At what thickness of a film with (001) faces does the electron affinity of HfO2 (P2_1/c) reach 3.387 eV within 0.020 eV? Runs with PBE in CP2K settle this. Calculations are available only at 5.3, 7.9, 10.6 and 13.2 Å, so the answer must be chosen from these settings.

At 5.3 Å, the starting point, the result is 2.902 eV. The opening run, at the outermost setting, returned a value that is too low. The remaining candidates all lie on one side of it, so 10.6 Å follows, with a result of 3.011 eV.

Moving on in the same direction to 13.2 Å gives 3.398 eV, since the previous step had not gone far enough. This meets the target of 3.387 eV within the tolerance, and no further runs are needed.